BaSb2O6 (P-31m): setting the minimum direct gap by adjusting the biaxial strain in the (0001) plane

The question was at which biaxial strain in the (0001) plane the minimum direct gap of BaSb2O6 (P-31m) reaches 3.0 eV, to within 0.1 eV. I've tried to answer it with PBEsol calculations in Quantum ESPRESSO 7.5. The set-up only allows runs at -0.8, 0, +0.8 and +1.6 %, so I can't check any intermediate values.

At 0 %, the starting point, the result was 3.2 eV. Too high, then, though from one point there's no telling which way to go. I therefore did a second run at -0.8 %, which came out at 3.3 eV. A straight line through the last two runs reaches the target at about +1.60 %. The nearest available setting is +1.6 %, which gave 2.8 eV. Fitting a straight line to the last two runs points to about +0.64 %. The run at +0.8 %, as close to that as the settings allow, gave 3.0 eV. That falls within the tolerance, so no further runs were needed.